### Which of the silicon-doped crystals has the wanted gap between filled and empty levels

Among 12 silicon-doped crystals, one with a gap between filled and empty levels of 2.1 eV, within 0.2 eV, is wanted. Calculations with HSE06 in the unnamed plane-wave code treat one candidate at a time.

The distance to the site's neighbours of each candidate has been calculated before. The table that follows reports these results.

| candidate | crystal structure | defect | mean distance to neighbours (Å) |
|---|---|---|---|
| Zn2Sn2Sb3As | C2 | Si-doped, cell of 32 atoms | 2.57 |
| SrRuP2O8 | C2/m | Si-doped, cell of 36 atoms | 1.62 |
| CuIrGeS4 | Imma | Si-doped, cell of 28 atoms | 2.32 |
| Sc2Ge2O7 | C2/m | Si-doped, cell of 33 atoms | 1.64 |
| ZnCu2GeS4 | Pmn2_1 | Si-doped, cell of 32 atoms | 2.15 |
| Ca2SnO4 | Pbam | Si-doped, cell of 28 atoms | 1.88 |
| TaAs | I4_1md | Si-doped, cell of 36 atoms | 2.59 |
| In7As4P3 | R3 | Si-doped, cell of 28 atoms | 2.57 |
| CaGe2O5 | Pbam | Si-doped, cell of 32 atoms | 1.75 |
| Zn2GeSnAs4 | I-4 | Si-doped, cell of 40 atoms | 2.39 |
| BaLaAlS4 | P2_1/m | Si-doped, cell of 28 atoms | 2.12 |
| CuSbS2 | Pnma | Si-doped, cell of 32 atoms | 2.48 |

Among silicon-doped crystals, a larger distance to the site's neighbours has in earlier results mostly gone together with a smaller gap between filled and empty levels. The search draws on this tendency.

1. We begin with Si-doped In7As4P3, which gives 0.0 eV.
2. The result falls short of the target. We therefore turn to Si-doped ZnCu2GeS4, whose distance to the site's neighbours of 2.15 Å is smaller. Its value is 2.0 eV.

The result falls within the tolerance around the target. This crystal is therefore the one looked for, found after two runs.